The question here is which of 9 single layers that contain selenium has an electron affinity of 4.104 eV, within 0.040 eV. The electron affinity is calculated for one candidate at a time with rVV10 in VASP.

Each candidate's band gap has been calculated before, and the table below summarizes these results.

```
candidate,band gap (eV)
ZrSeS,0.81
Sc2Ge2Se5,1.02
Al2Se5,1.42
BiSe2,1.05
AsSe2,1.43
SbSe2,1.02
Hf2SeS3,0.95
PtSnSe4,0.76
GeSnSb4Se8,0.41
```

Since, among single layers that contain selenium, the electron affinity has mostly been smaller where the band gap is larger, the workflow takes this into account when choosing the next candidate.

Starting the search, AsSe2 is calculated first and gives 3.905 eV. With the last result too low, Al2Se5 is chosen next for its smaller band gap of 1.42 eV. Its calculation gives 4.126 eV. The result matches the target of 4.104 eV within the tolerance, so the search stops with this crystal.